This page tracks a search: what share of Mo replaced by W brings the density of TaMoN2 (P-6) to 12.615 g/cm³, to within 0.200 g/cm³? The calculations use PBEsol in Quantum ESPRESSO. The workflow accepts only 0, 33.3, 66.7 and 100 % as settings, so the answer has to come from this list.

Starting at 100 %, we obtain 14.794 g/cm³. We begin at the edge of the range and get a value that is too high. This leaves one direction open, so we continue with 66.7 % and obtain 13.729 g/cm³. A straight line through the last two runs reaches the target at about 32 %. The nearest available setting is 33.3 %, which gives 12.651 g/cm³. This meets the target of 12.615 g/cm³: 33.3 % gives 12.651 g/cm³, after three runs in all.